**Going through crystals of two elements for one with the wanted elastic constant C33**

Goal: find which of 13 crystals of two elements has an elastic constant C33 of 259.0 GPa, within 20.0 GPa. We calculate the elastic constant C33 one candidate at a time with PET-OMAD-S+D3(BJ) in UPET.

Below is the volume per atom per candidate, as found in earlier calculations.

| candidate | volume per atom (Å³) |
|---|---|
| CdSe (wurtzite) | 27.26 |
| GeO2 (rutile) | 9.30 |
| InAs (wurtzite) | 27.37 |
| AlSb (wurtzite) | 28.16 |
| InP (wurtzite) | 24.68 |
| TiO2 (rutile) | 10.16 |
| Sb2S3 (R-3m) | 22.32 |
| ZnO (wurtzite) | 11.60 |
| AlAs (wurtzite) | 22.25 |
| InN (wurtzite) | 15.23 |
| MgCl2 (R-3m) | 20.98 |
| CdS (wurtzite) | 24.04 |
| InSb (wurtzite) | 33.34 |

Earlier results for crystals of two elements show that those with a larger volume per atom mostly have a lower elastic constant C33, which helps pick the next candidate.

InN goes first and gives 220.4 GPa.

Too low, so we chose ZnO, with a smaller volume per atom of 11.60 Å³. It gives 221.0 GPa.

Below target. Next is TiO2, with a smaller volume per atom (10.16 Å³). Result: 483.6 GPa.

Stopping the search for now, with the target of 259.0 GPa not reached. Based on the rule behind the search and the results in hand, the crystal would need a volume per atom in the range 10.16 Å³ to 11.60 Å³, and none of the remaining candidates is in that range. The closest value came from ZnO: 221.0 GPa.